Finding the share of Hg replaced by Mg that gives ZnHgS2 (R3m) a chosen band gap

Calculations with HSE06@PBE in GPAW 26.7.0 are used to find the share of Hg replaced by Mg at which ZnHgS2 (R3m) has a band gap of 1.74 eV, to within 0.10 eV. Before these calculations, the structures were relaxed with a different method, r2SCAN. At settings other than 0, 25, 50, 75 and 100 %, no runs could be done.

We start at 75 %, which gives 2.88 eV.

Too high so far, and with only one run the direction is not known. A second run at 25 % gives 1.81 eV.

The difference from the target is within the tolerance, and the search was complete after two runs.